**Finding the biaxial strain in the (010) plane that gives Al2CoNi (P2/m) a chosen volume per atom**

The aim is to set the biaxial strain in the (010) plane so that Al2CoNi (P2/m) reaches a volume per atom of 12.019 Å³, to within 0.020 Å³. Calculations with PBEsol in GPAW are used for this. We can only run the calculations at -1.5, -0.75, 0, +0.75 and +1.5 %.

We start at 0 %. The result is 12.129 Å³.

The result so far is too high. Physics gives a guide here: stretching a crystal usually gives it more volume. Following it, we choose -1.5 % and obtain 11.933 Å³.

Fit a straight line to the last two points. It meets the target at about -0.84 %. So the next run is at -0.75 %, the nearest setting, and gives 12.027 Å³.

The result falls within the tolerance. No further runs are needed.